### Adjusting pressure to reach a target minimum direct gap in BeO (wurtzite)

This entry records a search for the pressure at which BeO (wurtzite) has a minimum direct gap of 7.60 eV, to within 0.03 eV. All runs use PBEsol in VASP. The accessible settings are limited to 0, 3, 6 and 12 GPa, and the answer is therefore confined to these values.

A first calculation was made at 0 GPa. It gave 7.47 eV. Since the first run already sat at the end of the range and fell short of the target, the only settings left to test are on the opposite side. Setting 6 GPa was taken next and gave 7.75 eV. The last two results, joined by a straight line, indicate roughly 2.8 GPa. At 3 GPa, the closest setting, the result was 7.61 eV. The target is thus met within the tolerance, and the search concludes.